# Finding the biaxial strain in the (0001) plane that gives WSiC2 (P6_3mc) the wanted density

We want the biaxial strain in the (0001) plane at which WSiC2 (P6_3mc) has a density of 8.021 g/cm³, within 0.020 g/cm³. The calculations for this are done with PET-OMat-S in UPET. One practical point before we go on: calculations can be done only at -1.5, 0, +1.5 and +3 %.

Our first run is at 0 %. It gives 8.350 g/cm³. The value so far is too high. Since stretching a crystal usually lowers its density, the next run uses +3 %, and it gives 8.028 g/cm³. This falls within the tolerance, so the search is finished.